Using r2SCAN in VASP 6.6.1, we look for the thickness of a film with (11-20) faces at which AlP (wurtzite) reaches a mean nearest-neighbour distance of 2.330 Å, allowing 0.003 Å either way. Runs can only be done at the following settings: 3.9, 7.7, 11.6 and 15.4 Å.

Starting at 3.9 Å, we get 2.286 Å.

With the first run at one end of the range and its value too low, the remaining choices all lie on one side. Running 11.6 Å gives 2.332 Å. The target of 2.330 Å is met within the tolerance, and the search ends here.